Finding a suitable estimated Vickers hardness among crystals of space group I-4

I wanted to find out which of 8 crystals of space group I-4 had an estimated Vickers hardness of 16 GPa, within 1 GPa. The candidates were calculated one at a time with PET-OMAD-S in UPET 0.3.1. Before the search, the bulk modulus of each candidate was collected from earlier calculations:

```
candidate   bulk modulus (GPa)
Si5SnN8                 231.00
Si9Sn                    80.93
Si9Ge                    85.54
AlGa4P5                  79.23
SiGe5N8                 199.24
Al5AsP4                  79.26
Si9C                    104.68
AlGaIn2Sb4               45.46
```

Since earlier results for crystals of space group I-4 mostly paired a higher bulk modulus with a higher estimated Vickers hardness, this was used to decide which candidate to try. First, Si9Ge was calculated, giving an estimated Vickers hardness of 7 GPa. The value was too low. The next candidate therefore had a higher bulk modulus: Si5SnN8, with 231.00 GPa, which gave 16 GPa. This crystal was therefore the one sought, found after two runs.